**Finding the biaxial strain in the (001) plane that gives Ga2AsP (Pmn2_1) a chosen in-plane stress**

Suppose we want the in-plane stress of Ga2AsP (Pmn2_1) to be −3.0 GPa, within 0.3 GPa. At which biaxial strain in the (001) plane does this happen? We find out through calculations with r2SCAN, run in the unnamed code. Only -2, -1, +1 and +2 % are available as settings for the runs, and any answer must be chosen from among them.

A first run at +2 % gives us 2.6 GPa. Since the result so far is too high and since more stretching needs more tensile stress, the sensible next step is −1 %. Running it gives −1.4 GPa. A straight line through the last two runs reaches the target at about −2.2 %. The nearest setting available is −2 %, and it gives −3.0 GPa. This is close enough to −3.0 GPa to count as a match, so no further runs are needed. In total we made three runs.